## Finding a target gap between filled and empty levels among platinum-doped crystals

We search 13 platinum-doped crystals for a gap between filled and empty levels of 1.3 eV, within 0.1 eV, calculating one candidate at a time with HSE06 in the unnamed code. Previous calculations supply the distance to the site's neighbours for all candidates, which the table shows.

| candidate | crystal structure | defect | mean distance to neighbours (Å) |
|---|---|---|---|
| GeO2 | P4_2/mnm | Pt-doped, cell of 24 atoms | 1.967 |
| GaN | wurtzite | Pt-doped, cell of 36 atoms | 2.097 |
| MgO | rock salt | Pt-doped, cell of 54 atoms | 2.229 |
| Si3N4 | P31c | Pt-doped, cell of 28 atoms | 1.983 |
| CuPN2 | I-42d | Pt-doped, cell of 32 atoms | 2.187 |
| BaNiO3 | P6_3mc | Pt-doped, cell of 30 atoms | 2.004 |
| GaSb | zinc blende | Pt-doped, cell of 32 atoms | 2.569 |
| AlCuO2 | P6_3/mmc | Pt-doped, cell of 32 atoms | 1.985 |
| Nb2O5 | C2/c | Pt-doped, cell of 28 atoms | 1.977 |
| Si2N2O | Cmc2_1 | Pt-doped, cell of 40 atoms | 1.975 |
| CdSiP2 | I-42d | Pt-doped, cell of 40 atoms | 2.363 |
| PbTiO3 | P4mm | Pt-doped, cell of 30 atoms | 1.988 |
| WSi2 | P6_222 | Pt-doped, cell of 27 atoms | 2.632 |

Earlier results on platinum-doped crystals point to a trend: where the distance to the site's neighbours is larger, the gap between filled and empty levels is mostly smaller. This trend guides the choice.

We begin the search with Pt-doped MgO and obtain 3.0 eV.

Too high. A larger distance to the site's neighbours should help, so we try Pt-doped GaSb (2.569 Å) and get 0.0 eV.

A straight line through the last two results puts the target at a distance to the site's neighbours of about 2.422 Å. Of the candidates left, Pt-doped CdSiP2 comes nearest (2.363 Å), and it gives 1.1 eV.

With a target of 1.3 eV, the results and the search rule bound the distance to the site's neighbours below by 2.229 Å and above by 2.363 Å. No untried candidate lies within these bounds, so the search stops after three runs without a result. The closest result is that of Pt-doped CdSiP2, 1.1 eV.